**Searching crystals that contain silicon for a wanted mean nearest-neighbour distance**

Among 12 crystals that contain silicon, which one reaches a mean nearest-neighbour distance of 2.60 Å, within 0.03 Å? We calculate the mean nearest-neighbour distance with PBEsol in VASP, candidate by candidate.

The table gives the known mean atomic mass of each candidate:

| candidate | structure | mean atomic mass (u) |
|---|---|---|
| Ta2Nb2SiN2 | I-4m2 | 86.26 |
| Ti3NbSi4Ge4 | C2 | 53.28 |
| CoSi | C2/m | 43.51 |
| Si7SnC4 | Cm | 30.28 |
| Co2Pt2SiSn3 | Pm | 111.53 |
| Mg3SiGe2N6 | C2/m | 27.53 |
| La2SiGeO7 | Cm | 44.59 |
| ZrTa3Si4C8 | I-4m2 | 52.66 |
| SrPd2Si2 | I4/mmm | 71.33 |
| SiSn | zinc blende | 73.40 |
| Si7GeSn2 | R3m | 50.66 |
| ZnSiN2 | P-6m2 | 30.37 |

For crystals that contain silicon, mean atomic mass and mean nearest-neighbour distance tend to rise together. A higher mean atomic mass mostly means a larger mean nearest-neighbour distance. This trend steers the search.

1. The first candidate is Mg3SiGe2N6. Its mean nearest-neighbour distance comes out as 2.02 Å.
2. We are below the target. We pick a crystal with a higher mean atomic mass. That is SiSn, with 73.40 u, and it gives 2.60 Å.

This crystal is the one sought. The search took two runs.